We searched 12 crystals that contain nickel for one with a Fermi velocity of 3.623 ×10⁵ m/s, within 0.100 ×10⁵ m/s, computing the Fermi velocity of each candidate in turn with PBEsol in SIESTA.

The volume per atom of every candidate is available from earlier calculations and is collected here.

```
candidate         volume per atom (Å³)
InNiCu (P3m1)                     13.9
NiW2 (fluorite)                   15.5
FeNiPt2 (P3m1)                    13.3
VNi2 (Immm)                       11.0
Ta2CoNi (Pmmm)                    13.7
FeCoNiPt (Pmmm)                   12.0
FeNi3 (I4/mmm)                    10.6
MnCoNi2 (P3m1)                    10.3
AlCo2Ni (I4/mmm)                  11.0
Ni2PdPt (C2/m)                    12.8
InNi (WC type)                    15.6
AlCoNi2 (R-3m)                    11.2
```

In earlier results for crystals that contain nickel, the Fermi velocity was mostly higher where the volume per atom was larger. The search uses this as a guide. A first calculation for Ni2PdPt yields a Fermi velocity of 2.562 ×10⁵ m/s. As this falls short of the target, we moved to InNiCu, a crystal with a larger volume per atom (13.9 Å³), which gives 5.849 ×10⁵ m/s. The last two results, taken on a straight line, call for a volume per atom near 13.2 Å³, and the best match remaining, FeNiPt2 with 13.3 Å³, gives 3.554 ×10⁵ m/s. The target, 3.623 ×10⁵ m/s, is thus matched within the tolerance, and the search ends with this crystal after three runs.